Finding the pressure that gives SrAs2O6 (P-31m) the wanted band gap

Goal: find the pressure at which SrAs2O6 (P-31m) has a band gap of 6.62 eV, give or take 0.02 eV. Method: G0W0@PBE in VASP 6.6.1. Before these calculations, the structures had been relaxed with LDA. The runs are limited to the following settings: 0, 2, 4 and 8 GPa.

Run 1 at 0 GPa comes out at 6.15 eV. The value from the first run is too low, and that run used the end setting of the range. So the only settings worth trying are on the opposite side. With 4 GPa the result is 6.41 eV. A straight line through the last two runs reaches the target at about 7.2 GPa. The nearest available setting is 8 GPa, which gives 6.63 eV. That meets the target of 6.62 eV within the tolerance. The search is finished.